Here we search for the pressure that gives InAlSb2 (P-4m2) a density of 5.664 g/cm³, to within 0.030 g/cm³. The calculations are done with MACE-MPA-0+D3(BJ), using MACE. It helps to know from the start that runs are possible only at 0, 2, 4 and 8 GPa and at no setting in between.

To start, we run the calculation at 0 GPa. It gives 5.057 g/cm³.
The value so far is too low. We know that pressure raises the density, so the next setting should lie on the side this points to. We try 2 GPa, which gives 5.239 g/cm³.
A linear estimate from the last two runs puts the target at about 6.7 GPa. The nearest setting we can use is 8 GPa, which gives 5.682 g/cm³.
This is close enough to the target of 5.664 g/cm³, so the search ends after three runs.